The question addressed here is which of 15 crystals of space group R-3c reaches a density of states near the Fermi level of 0.20 states/eV per atom, allowing a deviation of 0.03 states/eV per atom. Candidates were calculated singly with PBEsol in GPAW.

Values of the volume per atom from earlier calculations are available for all candidates and are shown in the table.

```json
[
  {"candidate": "WSbAs3", "volume per atom (Å³)": 20.70},
  {"candidate": "LaNiO3", "volume per atom (Å³)": 10.97},
  {"candidate": "Ti3N2", "volume per atom (Å³)": 10.95},
  {"candidate": "ZnHgF3", "volume per atom (Å³)": 13.26},
  {"candidate": "Al", "volume per atom (Å³)": 16.72},
  {"candidate": "Fe2Se3", "volume per atom (Å³)": 15.65},
  {"candidate": "Fe2S3", "volume per atom (Å³)": 13.26},
  {"candidate": "Li2Cl3", "volume per atom (Å³)": 18.49},
  {"candidate": "LaVO3", "volume per atom (Å³)": 11.78},
  {"candidate": "Li2I3", "volume per atom (Å³)": 28.75},
  {"candidate": "NiCl3", "volume per atom (Å³)": 18.47},
  {"candidate": "Mn2S3", "volume per atom (Å³)": 14.48},
  {"candidate": "Li2Br3", "volume per atom (Å³)": 22.47},
  {"candidate": "NiH3", "volume per atom (Å³)": 5.89},
  {"candidate": "Fe2O3", "volume per atom (Å³)": 8.57}
]
```

For crystals of space group R-3c, earlier results indicate that the density of states near the Fermi level is mostly higher where the volume per atom is larger. The choice of candidates follows this tendency. The search begins with Fe2Se3, which gives 0.66 states/eV per atom. The next candidate is NiH3, selected for its smaller volume per atom of 5.89 Å³, since the previous value was too high. Its result is 0.18 states/eV per atom. The result falls within the tolerance, so this crystal is the one that was looked for, and the search ends after two runs.